This section describes a search for the biaxial strain in its plane that brings the mean nearest-neighbour distance of VClO (single layer) to 2.0936 Å, within 0.0020 Å. All runs use r2SCAN in VASP 6.6.1. Calculations are available only at the following settings: -2, -1, 0, +1 and +2 %.

A first calculation is carried out at +2 %. It gives 2.1212 Å. At this stage the result is too high. It is known that stretching a crystal usually moves its atoms apart. The search therefore moves to 0 %, where the calculated value is 2.1029 Å. Fitting a straight line to the two most recent runs gives an estimate of about -1.0 %. The nearest setting that can be used is -1 %, where the result is 2.0945 Å. The result matches the target within the tolerance, and the workflow stops after three runs.